Goal: among 12 crystals that contain germanium, one with a maximum zone-centre phonon frequency without LO shift of 225 cm⁻¹, within 20 cm⁻¹. Candidates run one by one with PET-MAD-S 1.6 in UPET.

Mean atomic mass, already known, for each candidate:

| candidate | mean atomic mass (u) |
|---|---|
| GeSnTeS (P4/mmm) | 87.75 |
| Zr4Ge3Sn (P3m1) | 87.69 |
| GeSb2Te4 (I-4m2) | 118.08 |
| Si2Ge3SnN8 (C2) | 36.06 |
| PtGe (zinc blende) | 133.86 |
| BeGeAs2 (R3m) | 57.87 |
| SiGe5Sb8 (Pm) | 97.52 |
| Si4Ge5Sn (I-4) | 59.42 |
| WMoSiGe (P3m1) | 95.13 |
| Ge9Sn (R3m) | 77.24 |
| Si7Ge (P-4m2) | 33.65 |
| Ti3AlGe (Pm-3m) | 48.64 |

The choice is guided by earlier results for crystals that contain germanium: where the mean atomic mass is higher, the maximum zone-centre phonon frequency without LO shift is mostly lower.

Run 1 is GeSnTeS, with maximum zone-centre phonon frequency without LO shift at 118 cm⁻¹.

That is too low, so the next candidate has a lower mean atomic mass: Ge9Sn, with 77.24 u. It gives 281 cm⁻¹.

The last two results, joined by a straight line, reach the target at a mean atomic mass of approximately 80.85 u. The next candidate is therefore Zr4Ge3Sn (87.69 u), giving 244 cm⁻¹.

It is within tolerance, so this is the crystal sought.